I looked for the biaxial strain in the (10-10) plane that brings the density of PdF3 (R-3c) to 5.248 g/cm³, within 0.010 g/cm³, using PBEsol in SIESTA 5.4.2. For reference, the setup only allows runs at 0, +1.2, +2.4 and +3.6 %.

First run: +1.2 %, giving 5.337 g/cm³.

The current value is too high, and stretching a crystal usually lowers its density. That makes +2.4 % the sensible next step. It gave 5.273 g/cm³.

Right direction, not enough distance. Going further to +3.6 % gives 5.207 g/cm³.

So the search ends without a match. The results for +2.4 % and +3.6 % bracket 5.248 g/cm³, but both are outside the tolerance. The nearest is +2.4 % at 5.273 g/cm³, and a linear interpolation suggests the target would be reached at about +2.9 %.